The aim was to find which of 8 crystals of space group P-42m has a lattice parameter a of 6.24 Å to within 0.03 Å. Candidates were calculated one after another with UPET at the PET-MAD-S 1.6 level. Values of the mean atomic mass, available for all candidates beforehand, are collected below.

```
candidate   mean atomic mass (u)
In4Sb2AsP                  101.1
MgZn2CdSe4                  72.9
Ga4Sb2AsP                   78.5
Li6WSiTe8                   79.6
In4AsP2N                    76.3
B4Sb2AsP                    49.1
Al4Sb2AsP                   57.2
Cu2AuAsS4                   65.9
```

Candidates were selected with the help of earlier results for crystals of space group P-42m, which show that a higher mean atomic mass mostly coincides with a larger lattice parameter a. Initially, In4AsP2N was calculated, and its lattice parameter a was found to be 5.73 Å. This result is too low, so a crystal with a higher mean atomic mass was chosen next: In4Sb2AsP, whose mean atomic mass is 101.1 u. It gave 6.24 Å. This crystal matches the target of 6.24 Å within the tolerance and was accordingly taken as the result of the search.